For AlN (wurtzite) I wanted the biaxial strain in the plane normal to [001] at which the band gap reaches 3.23 eV, within 0.06 eV. I searched for it with PBE calculations in the unnamed code. The settings are limited to -2.49, -2.28, 0 and +4.19 %, so any run has to use one of them.

I began with a run at 0 % and got 4.03 eV. The value is too high, and one run alone does not show the direction. A second run at -2.28 % gave 4.38 eV. Following a straight line through the last two runs leads to about +5.21 %. The nearest available setting, +4.19 %, gave 3.22 eV. Since this lies within the tolerance, no further runs were needed. The search took three runs in total.